At which share of Cu replaced by Au does Mn3Cu3Sn2 (Amm2) have a net spin moment per atom of 1.20 μB, within 0.02 μB? We answer this question with PBE calculations in FLEUR MaX-R8.1. We can only run the calculations at 0, 33.3, 66.7 and 100 %.

We begin with a run at 0 %, which gives 1.05 μB.

I start at one end of the range, and the result falls short. This leaves settings on one side only. With 33.3 %, the value becomes 1.16 μB.

We are moving the right way but have not yet reached the target, so we continue to 100 % and obtain 1.43 μB.

With the target enclosed by the runs at 33.3 % and 100 %, we move to 66.7 % between them and find 1.26 μB.

Settings 33.3 % and 66.7 % sit next to each other, and their results enclose 1.20 μB. Neither one is close enough, so the search ends without a match. The nearest result comes from 33.3 % (1.16 μB). Interpolating linearly between them gives about 47 %.